Using Quantum ESPRESSO 7.5 with PBEsol, I determine at which biaxial strain in the (100) plane the band gap of BaZnSO (Cmcm) is 2.269 eV, to within 0.010 eV. I can run the calculations only at the following settings: 0, +1.2, +2.4 and +3.6 %.

My first calculation is at 0 %, with a result of 2.152 eV. +2.4 % is my second choice: the first run sat at one end of the available settings and returned a value that was too low, so the remaining options all lie on one side. The run with +2.4 % gives 2.292 eV. The results at 0 % and +2.4 % bracket the target. Next I take +1.2 %, between the two, with a result of 2.231 eV. Between +1.2 % and +2.4 % there is no further setting to try, and the target of 2.269 eV falls between their results. Neither is within the tolerance. Closest: +2.4 %, giving 2.292 eV. Linear estimate for the target: about +1.9 %.